**Finding the biaxial strain in the (100) plane that gives HfSn3S8 (C2/m) the wanted mean nearest-neighbour distance**

We look for the biaxial strain in the (100) plane that gives HfSn3S8 (C2/m) a mean nearest-neighbour distance of 2.571 Å, within 0.001 Å, using MACE-MPA-0+D3(BJ) calculations in MACE. Keep in mind that calculations are possible at 0, +0.5, +1 and +1.5 % only.

We start at +0.5 % and obtain 2.567 Å. So far the result is too low, and it is known that stretching a crystal usually moves its atoms apart. The search therefore continues with +1.5 % and obtains 2.575 Å. Next, a linear estimate from the last two runs gives about +1.00 %, so the run is made at +1 %. It gives 2.571 Å. Since this is within the tolerance, no further runs are needed. In total the search took three runs.